The pressure at which the lattice parameter a of SiGeO4 (Fmmm) equals 5.394 Å within 0.001 Å is sought. Calculations are carried out with PBE in CP2K. The available settings are limited to 0, 3, 6 and 12 GPa, and no runs are possible at other values.

The first run is made at 0 GPa and gives 5.432 Å.

The value obtained so far is too high. Since pressure usually shortens the lattice parameters, the next run is made with 3 GPa, which gives 5.409 Å.

A linear estimate places the target at about 5.0 GPa. Since 6 GPa is the nearest setting available, the next run is made there, with a result of 5.394 Å.

This is within the tolerance around the target of 5.394 Å, and the search is ended after three runs.